The aim here is to find the strain along [1-100] under uniaxial stress at which the uniaxial stress of InAgO2 (R-3m) reaches -3.14 GPa, within 0.30 GPa. This is done with calculations using PBEsol in VASP. Calculations can only be carried out at the following settings: -2.4, -1.2, +1.2 and +2.4 %.

The first run, at +1.2 %, gives 1.53 GPa. Because more stretching needs more tensile stress, and the value at this point is too high, it makes sense to move to -1.2 %. This run gave -1.57 GPa. A straight line through the last two runs reaches the target at about -2.4 %. The nearest setting available is -2.4 %, which gives -3.13 GPa. This is within the tolerance of the target, so the search ends here.